This page follows a search among 10 crystals of three elements for an elastic constant C13 of 24 GPa, within 4 GPa. Each candidate gets its own SevenNet-l3i5+D3(BJ) calculation in SevenNet.

The following table gives the mean nearest-neighbour distance of the candidates, taken from earlier calculations.

```
candidate  structure  mean nearest-neighbour distance (Å)
Si5PbC6         P3m1                                1.913
Cs3RbO2         R-3m                                2.816
Y3SbO6            R3                                2.232
Mg2PBr           R3m                                2.469
Ga3InTe4        P3m1                                2.624
LuScO3          R-3c                                2.016
Zn2Al2Se5      P-3m1                                2.443
MgSiO3           R3c                                1.816
Li8GeO6          R-3                                1.910
Bi2Te2S         R-3m                                3.005
```

We choose candidates using a trend from earlier results for crystals of three elements: where the mean nearest-neighbour distance is larger, the elastic constant C13 is mostly lower.

The first candidate is Y3SbO6, and its elastic constant C13 comes out as 63 GPa. We need a lower result, so we take Ga3InTe4, with a larger mean nearest-neighbour distance of 2.624 Å. The calculation gives 15 GPa. Fitting a straight line to the last two results gives about 2.550 Å for the mean nearest-neighbour distance. The closest candidate left is Mg2PBr (2.469 Å), which yields 23 GPa. The search therefore ends with this crystal as the one we are looking for.